At what biaxial strain in the (0001) plane does the volume per atom of SiGe3 (P3m1) reach 22.78 Å³, to within 0.06 Å³? We answer this with calculations using PET-OMat-S in UPET 0.3.1. It should be borne in mind that the computations are limited to -2.25, -1.5, -0.75 and 0 %.

We begin at -1.5 % and obtain 22.33 Å³. It is known that stretching a crystal usually gives it more volume. With the present result too low, that points us towards 0 %, and the calculation there gives 22.91 Å³. Since the target falls between the values found at -1.5 % and 0 %, we try -0.75 %, which sits between them, and obtain 22.62 Å³. The neighbouring settings -0.75 % and 0 % give results on either side of the target of 22.78 Å³, and neither is within the tolerance. Of the two, 0 % comes closer, with 22.91 Å³. If the result varied linearly between them, the target would be reached at about -0.34 %.